Which of 12 crystals of space group R3m has a minimum direct gap of 0.79 eV, within 0.06 eV? The minimum direct gap is calculated with r2SCAN+D3(BJ) in VASP 6.6.1, one candidate at a time.

Earlier calculations provide the volume per atom for each candidate, as listed in the table.

```
candidate	volume per atom (Å³)
In5As2P3	26.44
AgBiPCl	23.35
InSbSe3	26.24
Bi4Te3Se3	31.85
SnPbAs2	33.64
InBi3S6	25.11
Al2AsP	21.36
MoSeS	19.02
HfSeS	23.51
AlIn3P4	24.02
WS2	17.96
WMo3Se4S4	19.06
```

Among crystals of space group R3m, earlier results link a larger volume per atom to a smaller minimum direct gap in most cases. This guides the search.

We start with In5As2P3. The calculated minimum direct gap is 0.58 eV. This is too low. So a crystal with a smaller volume per atom is next: InBi3S6, with a volume per atom of 25.11 Å³. It gives 1.19 eV. A linear estimate from the last two results points to a volume per atom near 25.98 Å³. The closest remaining candidate is InSbSe3 (26.24 Å³). Its result is 0.77 eV. This is the crystal that was sought.